### Crystals of space group Amm2 that contain oxygen: which one has the wanted band gap

This search covers 11 crystals of space group Amm2 that contain oxygen. The goal is a band gap of 4.05 eV, within 0.08 eV. Each candidate is calculated in turn with G0W0@PBEsol in VASP. Geometries were taken from a PBE relaxation done beforehand.

Each candidate has a known mean atomic mass. These values are listed here.

```
candidate	mean atomic mass (u)
MgZn3O4	35.6
TiGeO3	33.7
SrTiO3	36.7
Li2TaNbO6	38.4
ZrHf2GeO8	54.1
CsNbO3	54.8
NaZr2BiO6	51.0
ZrHf2TiO8	52.0
KLaTi2O6	37.0
KLaHf2O6	63.1
BaTiO3	46.6
```

For crystals of space group Amm2 that contain oxygen, earlier data link mean atomic mass and band gap. A higher mean atomic mass mostly comes with a larger band gap. The search follows this link. First, MgZn3O4 is calculated. It gives 2.51 eV. This lies below the target. Next is NaZr2BiO6, whose mean atomic mass is higher, at 51.0 u. Its result is 4.66 eV. A straight line through the last two results puts the target at a mean atomic mass of about 46.6 u. Of the crystals left, BaTiO3 comes nearest, with 46.6 u. It gives 4.10 eV. The target is met by BaTiO3, with 4.10 eV, after three runs.